Effect of number of layers on the ionisation energy of SnS2 (CdI2 type), with a target value in view

I search for the number of layers that brings the ionisation energy of SnS2 (CdI2 type) to 7.320 eV ± 0.006 eV, calculating with HSE06@PBE in GPAW. Before these calculations, all structures were relaxed with PBE+D3(BJ). I can run calculations only at the following settings: 1, 2, 3 and 5 layers.

My first run is at 3 layers. It gives 7.226 eV. The value is below the target. To find the direction, I run a second point at 2 layers, which gives 7.288 eV.

That moved toward the target without reaching it. The next run is further on, at 1 layer, and gives 7.322 eV. This result lies within the tolerance of the target, and I stop after three runs.